For AsSI (Pnma), the biaxial strain in the (001) plane giving a strain normal to the plane of -0.7 %, within 0.2 %, is located through rev-vdW-DF2 calculations in VASP. Permitted settings for the runs are -2, -1, +1 and +2 %. Intermediate values are not available.

The search begins at -1 %, with a result of 0.8 %. The current value is too high, and a crystal that is stretched in a plane usually gets thinner across it. The search therefore moves to +2 %. The result there is -1.4 %. A straight line through the last two runs reaches the target near +1.0 %. The nearest available setting, +1 %, gives -0.7 %. With this result inside the tolerance, the search ends. It took three runs.